Finding the strain along [100] under uniaxial stress that gives In5As4P (I-4) a target volume per atom

The target here is a volume per atom of 27.37 Å³ for In5As4P (I-4), accepted within 0.01 Å³. Runs at different values of the strain along [100] under uniaxial stress are calculated with PET-MAD-S 1.6+D3(BJ) in UPET 0.3.1 until one meets it. Only the settings -3, -2, -1 and 0 % can be computed.

The search starts at 0 %, where the result is 27.43 Å³.
The next setting follows from the fact that stretching a crystal usually gives it more volume. Since the value so far is too high, the run is made at -1 %, and the result is 27.36 Å³.
This result is within the tolerance, so the search ends here.
Interpolating the results gives about -0.86 % as the setting where exactly 27.37 Å³ would be reached.